Calculations with PET-OMAD-S in UPET are made one candidate at a time, to find which of 12 crystals of space group Cc has a longitudinal speed of sound of 3.930 km/s, within 0.100 km/s. As a starting point, here is the mean nearest-neighbour distance of each candidate from earlier calculations.

| candidate | mean nearest-neighbour distance (Å) |
|---|---|
| Pd4Ge2SnPb | 2.5678 |
| Al3As2P | 2.4003 |
| Ga2BP3 | 2.0992 |
| GaIn2AsP2 | 2.4364 |
| Zn4Te3S | 2.4773 |
| TiAlWSn3 | 2.7575 |
| GaCuSeS | 2.3001 |
| GaInS3 | 2.2909 |
| BaSbCl | 2.8979 |
| Cu2HgPbSeS3 | 2.3501 |
| CdAg2SnTe3S | 2.5966 |
| Zn3CdHgTe5 | 2.6677 |

Previous results offer a hint for crystals of space group Cc: where the mean nearest-neighbour distance is larger, the longitudinal speed of sound is mostly lower. Starting with GaIn2AsP2, the calculation gives 4.643 km/s. Above the target, then. Next in line is Pd4Ge2SnPb, chosen for its larger mean nearest-neighbour distance of 2.5678 Å, and it gives 3.979 km/s. Done: Pd4Ge2SnPb gives 3.979 km/s, which meets the target after two runs.